This page tracks a search: what share of S replaced by Se brings the transverse speed of sound of Mg2GaAgS4 (Pmn2_1) to 2.190 km/s, to within 0.008 km/s? The calculations use PET-MAD-S 1.6 in UPET. The workflow accepts only 37.5, 50, 87.5 and 100 % as settings, so the answer has to come from this list.

Starting at 50 %, we obtain 2.175 km/s.

The value is too low. With only one run we cannot tell the direction, so a second run at 37.5 % follows and gives 2.215 km/s.

Between 37.5 % and 50 % there is no further setting to try, and neither result falls within the tolerance of the target. The best we have is 50 %, which gives 2.175 km/s. Interpolating linearly, 2.190 km/s would lie at about 45 %.